## Which of the crystals of three elements has the wanted bulk modulus?

We look for a crystal among 11 crystals of three elements whose bulk modulus is 63.7 GPa, within 3.0 GPa. The bulk modulus is calculated with r2SCAN, using GPAW 26.7.0, for one candidate after the other.

We start from the volume per atom of each candidate, which earlier calculations have already provided:

| candidate | volume per atom (Å³) |
|---|---|
| HfTaC2 (P4/mmm) | 11.768 |
| Ca3AsBr3 (Pm-3m) | 29.758 |
| Cd2TeSe (Pmn2_1) | 31.727 |
| GaAgTe2 (P-4m2) | 30.528 |
| ZnCd2Te3 (P3m1) | 32.710 |
| LiGaSi (half-Heusler) | 17.009 |
| Li2TlPb (Heusler) | 21.397 |
| LuAuSn (half-Heusler) | 24.029 |
| TlAgS2 (I-42d) | 25.707 |
| KPbCl3 (cubic perovskite) | 35.844 |
| Cs4SeS (R-3m) | 47.740 |

In earlier results for crystals of three elements, the volume per atom and the bulk modulus mostly move in opposite directions, so a larger volume per atom points to a lower bulk modulus. This guides the choice.

The first candidate is KPbCl3, with a bulk modulus of 24.9 GPa. The value falls short of the target, so we go to a smaller volume per atom. For Cd2TeSe (volume per atom 31.727 Å³), the result is 44.5 GPa. The linear estimate from the last two results is a volume per atom of about 27.694 Å³. The closest remaining candidate is TlAgS2, with 25.707 Å³, and it yields 54.4 GPa. Drawing a straight line through the previous two points, the target should be near a volume per atom of 20.052 Å³. The nearest remaining candidate is Li2TlPb, at 21.397 Å³, which gives 33.4 GPa. For Li2TlPb, the value moved away from the target, contrary to the rule of thumb. This shows that the volume per atom does not decide everything, and we continue. Since the result is below the target, we look for a smaller volume per atom. LiGaSi, at 17.009 Å³, gives 65.3 GPa. The result for LiGaSi is 65.3 GPa, which meets the target. This ends the search.